Biaxial strain in the (001) plane as a control on the density of Ga2In4As3P3 (Cm)

We ask at which biaxial strain in the (001) plane the density of Ga2In4As3P3 (Cm) reaches 5.133 g/cm³, within 0.005 g/cm³, and answer this with PBEsol calculations in VASP 6.6.1. Calculations are available only at the following settings: -1.5, -1, -0.5 and 0 %.

The first run, at 0 %, gives 5.095 g/cm³.

The current value is too low, and the physics offers a clear guide here: stretching a crystal usually lowers its density. Following this, the search turns to −0.5 %, where the value is 5.130 g/cm³. With the result now inside the tolerance, the search ends. It required two runs in all.